### Locating the share of Sn replaced by Hf that sets the volume per atom of SiGeSn2O8 (I-4)

We searched for the share of Sn replaced by Hf at which the volume per atom of SiGeSn2O8 (I-4) equals 10.05 Å³ to within 0.01 Å³. All runs used PBEsol as implemented in VASP. The accessible settings are restricted to 0, 25, 50, 75 and 100 %.

The starting point was 0 %, which gave 10.09 Å³. The search began at an extreme setting. That run gave a value above the target. All remaining candidates therefore lie on one side. The next run, at 50 %, gives 10.02 Å³. A straight line through the last two runs reaches the target at about 29 %. The nearest available setting is 25 %, which gave 10.05 Å³. This meets the tolerance. In total, the search required three runs.